This section describes a search for the strain along [0001] under uniaxial stress that brings the minimum direct gap of GaInCu2O4 (P-6m2) to 1.499 eV, within 0.007 eV. All runs use r2SCAN+D4 in the unnamed code. Runs can be carried out at -0.75, 0, +0.75 and +1.5 % only.

The search begins at 0 %, where the result is 1.449 eV. The result lies below the target. To establish which way the value moves, a further run is made at −0.75 %. It yields 1.495 eV. The deviation from 1.499 eV is within the tolerance. The search is therefore complete after two runs.